For InB7N8 (Cmm2), the pressure giving a density of 3.48 g/cm³ within 0.02 g/cm³ is located with rev-vdW-DF2 calculations in VASP 6.6.1. Results can be obtained at 0, 2, 4 and 8 GPa and at no intermediate or additional settings.

Starting at 0 GPa, the result is 3.21 g/cm³. It is known that pressure raises the density. With the current value too low, 2 GPa was therefore chosen next, and 3.37 g/cm³ was obtained. The linear estimate based on the last two runs is 3.4 GPa. Taking the nearest available setting, 4 GPa, yields 3.48 g/cm³. With this, 3.48 g/cm³ is matched within the tolerance after three runs, and the search is closed.